**The density of MnFeNi6 (P4/mmm) as a function of biaxial strain in the (110) plane**

Our task is to find the biaxial strain in the (110) plane that brings the density of MnFeNi6 (P4/mmm) to 8.225 g/cm³, within 0.020 g/cm³. Each trial is a calculation with MACE-MPA-0, run in MACE. Only a fixed set of settings can be run: 0, +1.2, +2.4 and +3.6 %.

The search begins at 0 %, and this run gives 8.503 g/cm³.

Here the result is too high. Since stretching a crystal usually lowers its density, we can tell where to look rather than guess. The next run uses +2.4 %, and it yields 8.229 g/cm³. That is close enough to 8.225 g/cm³, and we can stop here.